The aim is a crystal with a substitution energy of 1.548 eV, within 0.200 eV, chosen from 9 bromine-doped crystals. Candidates are calculated one by one with r2SCAN in the unnamed plane-wave code.

For each candidate the distance to the site's neighbours is already available from earlier calculations. I list them here.

```
candidate   crystal structure                      defect  mean distance to neighbours (Å)
MoP2                   Cmc2_1  Br-doped, cell of 36 atoms                           2.4343
NaCrS2                   R-3m  Br-doped, cell of 28 atoms                           2.7406
PbO2                 P4_2/mnm  Br-doped, cell of 24 atoms                           2.6860
In2CuAsSe2              I-4m2  Br-doped, cell of 30 atoms                           2.9108
Pb4TeSeS2                 R3m  Br-doped, cell of 32 atoms                           3.2259
BeO                  P4_2/mnm  Br-doped, cell of 64 atoms                           2.1270
GaP               zinc blende  Br-doped, cell of 32 atoms                           2.7591
Sc2S3                    Fddd  Br-doped, cell of 40 atoms                           2.8064
La2O3                   P-3m1  Br-doped, cell of 45 atoms                           2.8475
```

For bromine-doped crystals, I know from earlier results that the substitution energy mostly falls as the distance to the site's neighbours rises. Where I need a lower substitution energy, I pick a candidate whose distance to the site's neighbours is larger.

Starting with Br-doped Sc2S3, I get 0.418 eV. That is too low, so I turn to a crystal with a smaller distance to the site's neighbours: Br-doped PbO2, at 2.6860 Å. It gives 1.584 eV. That meets the target 1.548 eV within the tolerance, so the search ends with this crystal.